The target is a minimum direct gap of 3.251 eV ± 0.100 eV. Among 11 crystals of space group R3m, candidates are calculated one by one using mTASK (VASP 6.6.1). Input structures were relaxed with r2SCAN in a separate step.

For guidance, the already known mean atomic mass of the candidates is tabulated below.

```
candidate   mean atomic mass (u)
In7As6P                    91.73
AlN                        20.49
Al2In3Sb5                 100.72
Al3B2As2P3                 34.53
MgZnSe2                    61.91
Sc2AlIn2N5                 41.66
Ga7As6P                    69.18
Al2In3P5                   55.33
MgZnO2                     30.42
MgZnS2                     38.45
Sc2GaIn2N5                 45.93
```

Candidates are ordered using a trend found earlier for crystals of space group R3m, in which a higher mean atomic mass mostly goes with a smaller minimum direct gap. For In7As6P, the first candidate, the calculated minimum direct gap is 0.708 eV. The value falls short of the target. Al2In3P5, whose mean atomic mass is lower at 55.33 u, is calculated next. It gives 2.609 eV. Linear estimate: mean atomic mass of about 43.04 u. Among the remaining candidates, Sc2AlIn2N5 (41.66 u) is nearest and yields 3.316 eV. This crystal is therefore identified as the one sought, and no further candidates are examined.